# Searching crystals that contain oxygen for a chosen band gap

Which of 10 crystals that contain oxygen gives a band gap of 6.15 eV? We accept results within 0.20 eV. Calculations use PBE+D3(BJ) in the unnamed plane-wave code, one candidate at a time.

Known values of mean atomic mass for the candidates:

```json
[
  {"candidate": "CdAl2O4 (spinel)", "mean atomic mass (u)": 32.9},
  {"candidate": "CdIn2O4 (Fd-3m)", "mean atomic mass (u)": 58.0},
  {"candidate": "SiO2 (P6_3mc)", "mean atomic mass (u)": 20.0},
  {"candidate": "SiO2 (R-3m)", "mean atomic mass (u)": 20.0},
  {"candidate": "PbO2 (rutile)", "mean atomic mass (u)": 79.7},
  {"candidate": "BaZrO3 (cubic perovskite)", "mean atomic mass (u)": 55.3},
  {"candidate": "Ga2O3 (C2/m)", "mean atomic mass (u)": 37.5},
  {"candidate": "Ga2O3 (corundum)", "mean atomic mass (u)": 37.5},
  {"candidate": "SiO2 (P3_221)", "mean atomic mass (u)": 20.0},
  {"candidate": "H2C2O (P-1)", "mean atomic mass (u)": 8.4}
]
```

The choice is guided by earlier results for crystals that contain oxygen. They show that a higher mean atomic mass mostly comes with a smaller band gap.

For PbO2, the first candidate, we get 0.05 eV.

This is too low. So we pick a crystal with a lower mean atomic mass: SiO2 (P6_3mc), at 20.0 u. It gives 6.16 eV.

We have our crystal. SiO2 (P6_3mc) yields 6.16 eV, within range of 6.15 eV, after two runs.